### Search over pressure for a target mean nearest-neighbour distance in CdTe (zinc blende)

We have been determining, by calculation with PBEsol in VASP, which pressure gives CdTe (zinc blende) a mean nearest-neighbour distance of 2.755 Å to within 0.004 Å. Our runs are restricted to 0, 1.5, 3 and 4.5 GPa, which means any answer must come from among these points.

A first run at 0 GPa yielded 2.812 Å. Since pressure usually brings the atoms closer together, and the value found so far was too high, the search shifted to 1.5 GPa, where the result was 2.781 Å. The last two runs, joined by a straight line, point to about 2.8 GPa. At 3 GPa, the nearest setting we could use, the calculation gave 2.754 Å. The result matches the target of 2.755 Å within the tolerance, and with three runs made the search was finished.

The runs discussed in this report are summarised below, arranged in the order in which they were performed.

| pressure (GPa) | mean nearest-neighbour distance (Å) |
|---|---|
| 0 | 2.812 |
| 1.5 | 2.781 |
| 3 | 2.754 |